At which share of Ga replaced by Al does the density of Ga2PbO4 (Ama2) attain 5.92 g/cm³, within a tolerance of 0.05 g/cm³? This question is addressed by LDA calculations in SIESTA 5.4.2. Calculations could be carried out only at 0, 25, 50, 75 and 100 %.

At 0 %, the first result is 6.71 g/cm³.

A result that is too high at the outermost setting leaves only one direction open. The subsequent run therefore used 25 %, for which the value was 6.46 g/cm³.

The straight line through the preceding two runs meets the target at roughly 79 %. At the nearest available setting, 75 %, the result is 5.94 g/cm³.

The value thus meets the target of 5.92 g/cm³ within the stated tolerance, and the search ends here after three runs.